Calculations with PBEsol in GPAW 26.7.0 are used to find a thickness of a film with (100) faces for AlCuO2 (Pna2_1). At that setting, the electron affinity should equal 3.74 eV within 0.02 eV. Calculations are available only at the following settings: 5.2, 7.8, 10.4 and 13 Å.

At 10.4 Å, the starting point, the value is 4.05 eV. The value is above the target. The direction to move is not yet known, so we try 5.2 Å. The result is 3.75 eV. That value falls within the tolerance, and the search stops here.